# Data for crystals of four elements: locating a given effective hole mass

Calculations with PBEsol in PySCF 2.15.1 are used to find, among 15 crystals of four elements, one whose effective hole mass is 0.65 mₑ within 0.03 mₑ. Candidates are taken one at a time. All crystal structures were relaxed beforehand with PBE. Previous calculations give the band gap for each of the candidates. These values are set out in the table that follows.

| candidate | structure | band gap (eV) |
|---|---|---|
| Ba2NbBiO6 | Fm-3m | 2.178 |
| Zn2CdHgS4 | P3m1 | 0.525 |
| Al4SbAsP2 | Amm2 | 0.415 |
| Ge3SnTe2S2 | Pm | 0.548 |
| Sc2Al3In3N8 | Cmm2 | 1.502 |
| CdPb5Se2S4 | C2/m | 0.738 |
| Ca2CdHgS4 | P3m1 | 0.780 |
| GeSn2Te2Se | P3m1 | 0.368 |
| HfTiPb2O6 | R3m | 2.552 |
| ZrHfGe2O8 | Cmm2 | 2.150 |
| ScGaInN3 | P3m1 | 1.389 |
| La2Te2BrCl | P2_1/c | 0.632 |
| HfTiPb2O6 | P4mm | 2.382 |
| Cs2KScH6 | Fm-3m | 2.565 |
| La2Te2BrCl | Pmc2_1 | 0.599 |

Previous work on crystals of four elements shows that a larger band gap usually goes with a larger effective hole mass. Within crystals of four elements, this serves as a guide when choosing which candidate to calculate.

Beginning with La2Te2BrCl (P2_1/c), the result is 0.55 mₑ. Too low, so the search moves to a larger band gap. Ca2CdHgS4, at 0.780 eV, yields 0.33 mₑ. This goes against the rule of thumb: Ca2CdHgS4 lies further from the target, showing that band gap is not the whole story. The search goes on. Since the result falls short of the target, ScGaInN3 is chosen next for its larger band gap of 1.389 eV. Its value is 0.63 mₑ. This is the crystal sought, as its value is close enough to 0.65 mₑ.